Among 11 crystals that contain tantalum, one with a transverse speed of sound of 3.00 km/s, within 0.05 km/s, was sought by calculating candidates in sequence with UPET and PET-OMat-S. The mean atomic mass of each candidate is already known and is listed below.

```
candidate  structure  mean atomic mass (u)
TaNbMo3          R3m                112.34
Ta5VC3N3        Imm2                 86.15
Ta3VCr2C6         P3                 64.15
Hf2TaSi2      P4/mbm                118.82
Ta3V3N4         P4mm                 75.17
TaRuO4          Cmmm                 57.67
TaCo2Rh       P4/mmm                100.43
Ta2W2Mo           Cm                165.11
Sr2TaGaO6      Fm-3m                 52.19
TaSbO5            Pm                 54.67
Ta5Mo3        P4/mmm                149.07
```

Earlier results show a tendency among crystals that contain tantalum: a higher mean atomic mass mostly goes with a lower transverse speed of sound. This served as a guide for the choice.

A first calculation for Ta3VCr2C6 gave 3.25 km/s. The value was too high. Ta5VC3N3 has a higher mean atomic mass (86.15 u) and gave 3.59 km/s. Against expectation, Ta5VC3N3 moved the value away from the target, and the mean atomic mass is therefore not the whole story. To bring the value down, I chose Hf2TaSi2, whose mean atomic mass is higher at 118.82 u. Its result was 3.04 km/s. With this result inside the tolerance, this crystal is the one sought, found after three runs.